We determine the biaxial strain in its plane at which the mean nearest-neighbour distance of C (single layer) reaches 1.4129 Å to within 0.0020 Å, using LDA calculations performed with SIESTA. Calculations could be carried out only at -1, 0, +1 and +2 %.

We begin at 0 %, which gives 1.4279 Å. The current value is too high. As stretching a crystal usually moves its atoms apart, the appropriate next setting is -1 %, for which the calculation returned 1.4137 Å. With this result inside the tolerance, the search is complete after two runs in total.